We looked among 13 crystals of three elements for one whose effective hole mass came to 0.16 mₑ, within 0.04 mₑ, calculating one candidate after another with r2SCAN in the unnamed code. The atomic positions and cells came from an earlier relaxation with PBE. Earlier calculations had already given the band gap of each candidate, as listed below.

```json
[
  {"candidate": "Al5Sb2P3", "structure": "R3m", "band gap (eV)": 0.504},
  {"candidate": "Ga2CdTe4", "structure": "I-4", "band gap (eV)": 1.478},
  {"candidate": "GaIn4P5", "structure": "R3m", "band gap (eV)": 0.744},
  {"candidate": "ZnCd4Te5", "structure": "Imm2", "band gap (eV)": 1.126},
  {"candidate": "YGa5N6", "structure": "P3m1", "band gap (eV)": 1.885},
  {"candidate": "SnPb6Se7", "structure": "I4/mmm", "band gap (eV)": 0.391},
  {"candidate": "InPO3", "structure": "R32", "band gap (eV)": 1.227},
  {"candidate": "TiSiC2", "structure": "Cm", "band gap (eV)": 1.210},
  {"candidate": "ScGa5N6", "structure": "P3m1", "band gap (eV)": 2.268},
  {"candidate": "GaAlP2", "structure": "Cm", "band gap (eV)": 1.942},
  {"candidate": "ZnCdSe2", "structure": "P-4m2", "band gap (eV)": 1.208},
  {"candidate": "Sc7GaN8", "structure": "C2/m", "band gap (eV)": 0.609},
  {"candidate": "Mg4Cd3O7", "structure": "R-3m", "band gap (eV)": 1.215}
]
```

This rule held for crystals of three elements in earlier results: those with a larger band gap mostly had a larger effective hole mass. It shaped the order of the search.

1. Mg4Cd3O7 was calculated first. Its effective hole mass came to 1.22 mₑ.
2. Since the value was above the target, SnPb6Se7 was tried next, with a smaller band gap of 0.391 eV. The result was 0.16 mₑ.

This crystal met the target, and the search ended there.